## SiC (wurtzite): thickness of a hydrogen-capped film with (10-10) faces required for a given electron affinity

This search determined the thickness of a hydrogen-capped film with (10-10) faces at which the electron affinity of SiC (wurtzite) equalled 2.16 eV within 0.04 eV, using PBE in the unnamed plane-wave code. Only the settings 5.4, 10.7, 16.1 and 21.4 Å were open to calculation.

A first calculation at 21.4 Å yielded 2.46 eV. At the outermost setting, the first run had returned a value above the target. The search continued on the one remaining side with 10.7 Å, which gave 2.19 eV. This lay within the tolerance, and no further settings were tried.